Goal: an elastic constant C33 of 794 GPa, within 30 GPa, among 13 crystals of space group P-6m2. The elastic constant C33 comes from PBEsol calculations in Quantum ESPRESSO, one candidate at a time.

The following table shows the mean nearest-neighbour distance of the candidates, as obtained in earlier calculations.

```
candidate  mean nearest-neighbour distance (Å)
SiC                                      1.756
Ta2NbCN2                                 2.216
SiSn                                     2.479
ScV2BrN2                                 2.087
Pb3Te2Se                                 3.153
KSr2AsBr2                                3.166
Ca3SeS2                                  2.840
BaLiAs                                   2.872
Ca3Te2Se                                 3.071
Ba3Te2Se                                 3.395
Ta2MoN3                                  2.196
Ta2WCN2                                  2.184
Sr3Te2Se                                 3.229
```

The choice is guided by earlier results for crystals of space group P-6m2. In these, crystals with a larger mean nearest-neighbour distance mostly have a lower elastic constant C33.

Starting with Ta2MoN3, the elastic constant C33 is 758 GPa. Too low, so I pick Ta2WCN2, whose mean nearest-neighbour distance is smaller at 2.184 Å. Its result is 775 GPa. With this, the crystal that meets the target of 794 GPa is found, and the search ends.